Which of 15 crystals that contain copper has a density of 5.30 g/cm³, within 0.20 g/cm³? The density is calculated for one candidate at a time with revTPSS in VASP 6.6.1.

The following table gives the known mean atomic mass of every candidate.

```
candidate           mean atomic mass (u)
Cu5AuSn2 (Amm2)                       94
Cu3Pt (Cu3Au type)                    96
Al2CuRu (P4mm)                        55
MnCu3 (Cu3Au type)                    61
CuBr (zinc blende)                    72
Ni6Cu2C (Fm-3m)                       55
Co2NiCu4Pt (P4mm)                     78
MgCuAs (P4/nmm)                       54
TaAl6Cu2Mo2 (Cm)                      60
NiCu3 (I4/mmm)                        62
Cu3SbS4 (P-43m)                       55
YCuAs2 (P4/nmm)                       76
ZnCu (CsCl type)                      64
CuSe (rock salt)                      71
AlCu2Rh (P4/mmm)                      64
```

Within crystals that contain copper, earlier work shows that a higher density is mostly found together with a higher mean atomic mass, and candidates are chosen accordingly.

Starting with Co2NiCu4Pt, one obtains 11.27 g/cm³.

The result exceeds the target. The next candidate is therefore MgCuAs, whose mean atomic mass is lower at 54 u, and it yields 5.38 g/cm³.

With the target of 5.30 g/cm³ met within the tolerance, the search ends here, after two runs, with this crystal.